### ZrTi2GeO8 (Cm): adjusting the pressure to reach a set volume per atom

For ZrTi2GeO8 (Cm), we look for the pressure at which the volume per atom comes to 11.951 Å³, allowing a deviation of 0.030 Å³. Each run uses PET-OMat-S in UPET. Calculations are available only at the following settings: 0, 2.5, 5 and 10 GPa.

Starting at 0 GPa, the calculation yields 12.274 Å³. The value so far is too high. Because pressure lowers the volume per atom, the next setting should lie on the side this indicates, so we try 2.5 GPa. It gives 12.102 Å³. A straight line through the last two runs reaches the target at about 4.7 GPa. The nearest available setting is 5 GPa, which gives 11.940 Å³. This is within the tolerance, so the search ends.